I have 13 crystals that contain phosphorus to choose from and want one with a minimum direct gap of 3.19 eV, within 0.10 eV. The minimum direct gap is calculated with HSE03 in VASP 6.6.1, candidate by candidate. For the structures themselves I relied on a prior relaxation with r2SCAN.

The mean atomic mass of each candidate is already known and is listed below.

```
candidate,structure,mean atomic mass (u)
Al6As5P,P3m1,47.29
PdP2,Pa-3,56.12
Al5As4P,R3m,46.56
BaCd2P2,P-3m1,84.82
Ga2AsP,P-4m2,61.34
Al3Ga2AsP4,Imm2,41.92
GaB2PN2,P3m1,25.06
TaRuP,half-Heusler,104.33
AlGaAsP,R3m,50.65
In5Sb3P2,Imm2,100.13
BP,R-3m,20.89
GaIn3Sb3P,Amm2,101.30
In6As5P,P3m1,91.21
```

For crystals that contain phosphorus, earlier results suggest that the minimum direct gap is mostly smaller where the mean atomic mass is higher. I let this guide the search.

My first calculation is for Ga2AsP, and it gives 1.80 eV.

Too low, so the next candidate should have a lower mean atomic mass. I pick BP, with 20.89 u, which gives 3.13 eV.

So this is the crystal the search was after, and I stop here.